**Finding the strain along [11-20] under uniaxial stress that gives HfSiC2 (P6_3mc) a chosen volume per atom**

The question here is at which strain along [11-20] under uniaxial stress the volume per atom of HfSiC2 (P6_3mc) reaches 12.78 Å³, within 0.01 Å³. I answered it with CHGNet 0.3.0 calculations in the chgnet package. The calculations can only be done at -3, -1.5, 0, +1.5 and +3 %.

A first run is made at 0 %. It gives 12.73 Å³. So far the result is too low. Since stretching a crystal usually gives it more volume, the next setting should be +3 %. The run with +3 % gives 12.84 Å³. The last two runs define a straight line. This line reaches the target at roughly +1.4 %. The run at the nearest setting, +1.5 %, gives 12.78 Å³. This result is within the tolerance of the target. The search ends here.

The table below lists all runs described above, in the order they were made.

\begin{tabular}{lr}
\hline
strain (\%) & volume per atom (Å³) \\
\hline
0 & 12.73 \\
3 & 12.84 \\
1.5 & 12.78 \\
\hline
\end{tabular}